## Finding a crystal with a given electron affinity among films with (100) faces that contain sulfur

The goal is an electron affinity of 4.3 eV, within 0.1 eV, among 14 films with (100) faces that contain sulfur. Each candidate is calculated in turn, using PBE in the unnamed code.

Earlier calculations give the mean nearest-neighbour distance of each candidate, listed below.

```
candidate            crystal structure                   film  mean nearest-neighbour distance (Å)
ZnCu2PbS4(100)                     I-4                  5.5 Å                                2.294
Sr3Ca3Ti6S4O14(100)                  –  8 Å, S at the surface                                2.080
ZnCd2Se2S(100)                   I-4m2                  4.2 Å                                2.447
CuAgAs2S2(100)                  Pmn2_1                  5.8 Å                                2.265
ZrSO(100)                       P4/nmm                 14.4 Å                                2.328
GaCuS2(100)                     Pmn2_1                  3.8 Å                                2.217
Pb6Te2SeS3(100)                   C2/m                 19.8 Å                                2.936
CuAsS(100)                        Pnma                  5.7 Å                                2.243
Ga2TeS2(100)                    I4_1md                  7.2 Å                                2.415
Ag2S(100)                         Cmcm                  4.6 Å                                2.381
Li3PSe2S2(100)                 P-42_1m                 12.3 Å                                2.266
Pb7SeS6(100)                      C2/m                  8.6 Å                                2.746
Nb2S5(100)                          C2                 15.6 Å                                2.288
AuPS4(100)                         I-4                  6.6 Å                                2.119
```

The choice is guided by earlier results for films with (100) faces that contain sulfur: where the mean nearest-neighbour distance is larger, the electron affinity is mostly smaller.

1. We start with Nb2S5(100), which gives 5.6 eV.
2. Above target, so we choose a larger mean nearest-neighbour distance. Pb6Te2SeS3(100) (2.936 Å) gives 4.0 eV.
3. A linear estimate based on the last two results gives a mean nearest-neighbour distance of about 2.814 Å. Of the remaining crystals, Pb7SeS6(100) is closest at 2.746 Å, and its result is 3.9 eV.
4. The rule of thumb fails for Pb7SeS6(100), whose result moved away from the target. Mean nearest-neighbour distance is not everything, so we keep going. With the result too low, we turn to ZnCd2Se2S(100), which has a smaller mean nearest-neighbour distance (2.447 Å). Result: 3.8 eV.
5. Contrary to the rule of thumb, ZnCd2Se2S(100) moved further from the target. Mean nearest-neighbour distance alone does not decide the outcome, and we carry on. Since the result falls short, the next pick has a smaller mean nearest-neighbour distance: ZnCu2PbS4(100) at 2.294 Å, yielding 4.3 eV.

This crystal is the one sought, so the search ends after five runs.